This section seeks, among 8 crystals with the zinc-blende structure, a crystal whose elastic constant C11 equals 114 GPa to within 5 GPa, with each candidate calculated in turn using r2SCAN as implemented in VASP 6.6.1. As a starting point, the table below collects the mean nearest-neighbour distance of each candidate, as obtained in earlier calculations.

```
candidate	mean nearest-neighbour distance (Å)
BSb	2.28
InN	2.17
GaAs	2.45
InAs	2.65
MnSe	2.57
BAs	2.07
AlAs	2.46
TlAs	2.71
```

Previous results for crystals with the zinc-blende structure suggest an opposing trend: where the mean nearest-neighbour distance is larger, the elastic constant C11 is mostly lower, and the search draws on this. The search opens with BAs, for which the elastic constant C11 comes to 290 GPa. The result lies above the target, so the next candidate should have a larger mean nearest-neighbour distance. This is MnSe, whose mean nearest-neighbour distance is 2.57 Å, and it yields 69 GPa. A linear estimate from the two latest results gives a mean nearest-neighbour distance of about 2.47 Å for the target, and AlAs, which at 2.46 Å comes nearest among the remaining crystals, gives 118 GPa. This crystal thus meets the target of 114 GPa, which concludes the search.